I searched 10 crystals of space group P-43m for an estimated Vickers hardness of 5.06 GPa within 0.70 GPa. The estimated Vickers hardness of each candidate was computed individually with r2SCAN in the unnamed plane-wave code. Earlier calculations provide the following values of the mean nearest-neighbour distance for the candidates.

| candidate | mean nearest-neighbour distance (Å) |
|---|---|
| SiGe7 | 2.428 |
| Ge3Sn5 | 2.690 |
| Sn5C3 | 2.331 |
| SiGe4Sn3 | 2.523 |
| Si3SnC4 | 1.940 |
| Ga3InN4 | 1.985 |
| In4PN3 | 2.239 |
| In4P3N | 2.356 |
| Ge3C5 | 1.777 |
| Al4PN3 | 1.992 |

Earlier results for crystals of space group P-43m show that those with a larger mean nearest-neighbour distance mostly have a lower estimated Vickers hardness, and I used this to guide the choice.

A first calculation for Ge3C5 gave 29.23 GPa. The value was too high. Ge3Sn5 has a larger mean nearest-neighbour distance (2.690 Å) and gave 4.79 GPa. That places the crystal within the tolerance, and the search among the candidates ended there.